We calculate the elastic constant C44 of 14 crystals that contain tantalum with PET-OMAD-S in UPET, one candidate at a time, until one comes within 7 GPa of 49 GPa.

From earlier calculations, the volume per atom of every candidate is already known:

```
candidate   structure  volume per atom (Å³)
Ta3MoS6            R3                 16.99
TiTaNb2C2        P3m1                 13.51
Ta2Nb2VN5       P-6m2                 10.24
ZrTaN2          P-3m1                 11.36
TiTa2Nb2N5     I4/mmm                 10.27
TiTaC2         P4/mmm                 10.44
HfTaWC3          P3m1                 11.07
TaPt6SiGe         P-6                 15.32
TaNb2WB4          R3m                 11.71
Ta3Al           Pm-3n                 17.06
Ta3Nb           Fm-3m                 17.64
TaGeSnC          P3m1                 17.96
TaNb2WC4          R3m                 10.82
Ta2Al5Pt       P4/mmm                 15.76
```

For crystals that contain tantalum, earlier calculations suggest that as volume per atom rises, elastic constant C44 tends to fall. The choice of the next candidate follows this trend.

First up is HfTaWC3. The calculation gives an elastic constant C44 of 213 GPa. Above target. Going to a larger volume per atom, we calculate TaGeSnC (17.96 Å³) and get 23 GPa. Drawing a straight line through the two latest results, we expect the target near a volume per atom of 17.02 Å³. The closest remaining candidate is Ta3MoS6 (16.99 Å³), which gives 131 GPa. From the last two results, a linear estimate gives a volume per atom of about 17.73 Å³. Ta3Nb, at 17.64 Å³, is the closest remaining candidate, and the calculation gives 24 GPa. The last two results, joined by a straight line, point to a volume per atom near 17.49 Å³. Running Ta3Al, whose volume per atom of 17.06 Å³ is the nearest among those left, gives 48 GPa. Since the value is within the tolerance, this is the crystal the search was meant to find.